Search among crystals that contain hafnium for a given band gap

Target: a band gap of 3.421 eV, within 0.100 eV, among 10 crystals that contain hafnium. Each candidate is calculated in turn with AM05 in VASP.

Known values of the mean atomic mass for the candidates:

| candidate | mean atomic mass (u) |
|---|---|
| Zr3HfO8 (Pm-3m) | 48.3 |
| CaHfNi2C2 (P-4m2) | 60.0 |
| HfSiC2 (R3m) | 57.6 |
| HfSnO4 (Pmma) | 60.2 |
| HfTi3O8 (C2/m) | 37.5 |
| Hf2SiGeO8 (I-4) | 48.8 |
| HfSn3Se2S6 (Cm) | 73.7 |
| HfTi2MoSi4 (Pm) | 60.3 |
| ZrHfN2 (P3m1) | 74.4 |
| Hf3TiB4 (Cmmm) | 78.3 |

Earlier results for crystals that contain hafnium show that those with a higher mean atomic mass mostly have a smaller band gap, which guides the choice. The search begins with HfSnO4, at 2.945 eV. To raise the result, HfSiC2 is chosen for its lower mean atomic mass of 57.6 u. It gives 1.195 eV. The result for HfSiC2 runs against the rule of thumb and away from the target, showing that more than the mean atomic mass counts. The search goes on. Since the value falls short of the target, Zr3HfO8 follows, with a lower mean atomic mass (48.3 u) and a result of 3.363 eV. This crystal satisfies the target within tolerance and is the one sought.